This search goes through 13 crystals of space group R-3m to find one whose maximum zone-centre phonon frequency without LO shift is 207.4 cm⁻¹, within 30.0 cm⁻¹. Candidates are run one at a time with MACE-MPA-0 in MACE.

For every candidate, the mean atomic mass is known beforehand and given below.

| candidate | mean atomic mass (u) |
|---|---|
| KBiTe2 | 125.82 |
| CaMgS2 | 32.13 |
| In2Fe3Mo3 | 85.63 |
| TaNbCo4 | 84.93 |
| V4MoN5 | 36.98 |
| Zn2TeSe | 84.33 |
| ZrHgN2 | 79.96 |
| BaCaC2O6 | 29.74 |
| Mg4InSb | 55.63 |
| CsIrS2 | 97.31 |
| CrAl2B6 | 18.98 |
| Hg2BiBr | 172.52 |
| NbSn3S8 | 58.79 |

Among crystals of space group R-3m, a higher mean atomic mass has mostly gone with a lower maximum zone-centre phonon frequency without LO shift in earlier results, and the search uses this to choose the next candidate.

For the first candidate, V4MoN5, the calculation gives 421.2 cm⁻¹.

That is too high, so the next candidate has a higher mean atomic mass: NbSn3S8, with 58.79 u. It gives 315.7 cm⁻¹.

A linear estimate based on the last two results points to a mean atomic mass of about 81.18 u. The nearest candidate still available is ZrHgN2, with 79.96 u. It gives 526.6 cm⁻¹.

Against the rule of thumb, ZrHgN2 takes us further from the target. Clearly other factors matter besides the mean atomic mass, so the search continues. Since the value is too high, we pick KBiTe2, whose mean atomic mass is higher at 125.82 u. The calculation gives 136.1 cm⁻¹.

The result is below the target. We move to a crystal with a lower mean atomic mass, In2Fe3Mo3 at 85.63 u, and obtain 223.5 cm⁻¹.

Its result is within the tolerance, so the search stops here with this crystal as the answer.